### Finding the share of Ga replaced by In that gives Ga4SbAs2P (Pm) the wanted estimated Vickers hardness

The question here is what share of Ga replaced by In brings the estimated Vickers hardness of Ga4SbAs2P (Pm) to 3.86 GPa, to within 0.05 GPa. Calculations with MACE-MPA-0 in MACE answer it. The settings we could run are 25, 50, 75 and 100 %. Nothing in between was computed.

The first calculation, at 100 %, gives 2.94 GPa.

First run: an extreme setting, and the value is too low. There is nothing further out in that direction, so the search moves the other way. 50 % gives 3.70 GPa.

Right direction, not far enough yet. Going on to 25 % gives 3.88 GPa.

This one is inside the tolerance, and the search ends with three runs.

Here are all the runs described above, in the order they were made.

\begin{tabular}{lr}
\hline
share replaced (\%) & estimated Vickers hardness (GPa) \\
\hline
100 & 2.94 \\
50 & 3.70 \\
25 & 3.88 \\
\hline
\end{tabular}